The search covers 13 single layers that contain chlorine. For each candidate, Quantum ESPRESSO calculates the electron affinity with PBEsol. The target is 5.06 eV, with a tolerance of 0.10 eV.

Each candidate has a mean nearest-neighbour distance from earlier calculations. These values are collected in the following table.

```
candidate  mean nearest-neighbour distance (Å)
ZnCl2                                   2.4460
LaClO                                   2.6065
KBiCl4                                  2.7603
NiRuCl6                                 2.2761
TiRuCl6                                 2.3553
BiClO                                   2.5547
AgCl                                    2.6153
TiCdCl6                                 2.3765
ZnGeCl6                                 2.3250
TiCdBr5Cl                               2.4844
Zr3Cl4F2                                2.3890
TiCdBrCl5                               2.3919
ZrCl2                                   2.5746
```

In earlier results for single layers that contain chlorine, the mean nearest-neighbour distance and the electron affinity mostly move in opposite directions. Candidates with a larger mean nearest-neighbour distance are therefore expected to have a smaller electron affinity. This guides the choice.

Zr3Cl4F2 is calculated first. It gives 2.93 eV. The value is too low. NiRuCl6 is calculated next, because its mean nearest-neighbour distance of 2.2761 Å is smaller. The result is 5.84 eV. Fitting a straight line to the last two results gives a mean nearest-neighbour distance of about 2.3064 Å. Of the candidates left, ZnGeCl6 is closest, with 2.3250 Å. It yields 5.01 eV. This is the crystal the search was looking for. It was found after three runs.